The objective is a volume per atom of 19.41 Å³ for NbPBr (P-6m2), to within 0.02 Å³, by adjusting the biaxial strain in the (0001) plane. Each run is a PBE+D3(BJ) calculation in VASP 6.6.1. Calculations are available only at the following settings: -1.5, -1, -0.5 and 0 %.

The first run, at 0 %, gives 19.69 Å³. With the result too high, the next setting is chosen on the side indicated by physics: stretching a crystal usually gives it more volume. The run at −1 % returns 19.40 Å³.

The result is close enough to the target, and the search stops after two runs. An interpolation between the runs places the exact value of 19.41 Å³ at approximately −0.966 %.